The band gap of 11 crystals of space group Fm-3m that contain oxygen is calculated one candidate at a time, with PBE in the unnamed code, until one comes within 0.100 eV of 3.018 eV. The candidates and their volumes per atom, taken from earlier calculations, are as follows.

```
candidate  volume per atom (Å³)
KLaHf2O6                   14.2
KHf2BiO6                   14.2
Ba2SbPO6                   13.5
Ba2TiRuO6                  13.0
KLaTi2O6                   12.1
KLaZr2O6                   14.4
Ba2CoMoO6                  13.3
ScTaPb2O6                  13.8
Sr2MgReO6                  12.6
Ba2YNbO6                   15.4
ScMn2SbO6                  12.7
```

Previous results for crystals of space group Fm-3m that contain oxygen show volume per atom and band gap rising together in most cases, those with a larger volume per atom having a larger band gap. This was used to direct the search.

Ba2CoMoO6 is calculated first and gives 0.000 eV. The value falls short of the target. The next candidate therefore has a larger volume per atom: Ba2YNbO6, at 15.4 Å³, which gives 3.031 eV. As the result lies within the tolerance, the search ended with this crystal.